For Cd4Te2SeS (P3m1), the question is which strain along [0001] under uniaxial stress gives a density of 5.60 g/cm³ within 0.01 g/cm³. Each run is a Stillinger-Weber calculation in LAMMPS. Calculations are available only at -2, -1, 0, +1 and +2 %.

A first calculation at 0 % yields 5.66 g/cm³.

The last result is too high. As stretching a crystal usually lowers its density, the next candidate is +2 %, whose run gives 5.60 g/cm³. This is within the tolerance of the target, and the search ends after two runs.